Which biaxial strain in the (100) plane brings the band gap of Ga2InN3 (Cm) to 0.284 eV, within 0.020 eV? Calculations with PBE in VASP 6.6.1 can answer this. Please keep in mind that only -2, -1, 0, +1 and +2 % can be computed. Intermediate settings are not accessible.

At +1 %, the calculation gives 0.419 eV. That is too high, and a single run does not show which way to go, so the next run was at +2 %. It gave 0.298 eV. That is close enough to the target of 0.284 eV, and the search concludes after two runs.